Locating the biaxial strain in the (110) plane at which SrHfO3 (P4/mbm) reaches a target maximum zone-centre phonon frequency without LO shift

Using the unnamed code with PBEsol, we locate the biaxial strain in the (110) plane at which SrHfO3 (P4/mbm) reaches a maximum zone-centre phonon frequency without LO shift of 830.2 cm⁻¹ to within 4.0 cm⁻¹. The available settings are limited to -4.5, -3, -1.5 and 0 %.

Our starting point is 0 %, with a result of 783.4 cm⁻¹.

Because the first run already sits at the end of the available range and its result is too low, the search continues on the one remaining side with -3 %, which yields 829.4 cm⁻¹.

The search therefore ends after two runs, since the result falls within the tolerance.